This entry determines the biaxial strain in the (001) plane at which the density of TiGe2O6 (C2) reaches 3.426 g/cm³, within 0.006 g/cm³, using PET-MAD-S 1.6 calculations in UPET 0.3.1. Of all possible settings, only 0, +0.75, +1.5 and +2.25 % are covered by calculations.

A first calculation at 0 % returns 3.509 g/cm³.

So far the result is too high, and stretching a crystal usually lowers its density. The search therefore moves to +0.75 %, which gives 3.467 g/cm³.

Drawing a straight line through the two latest results puts the target near +1.48 %. At +1.5 %, the nearest setting, the result is 3.426 g/cm³.

That result meets the target of 3.426 g/cm³ within the tolerance, so no further runs are needed.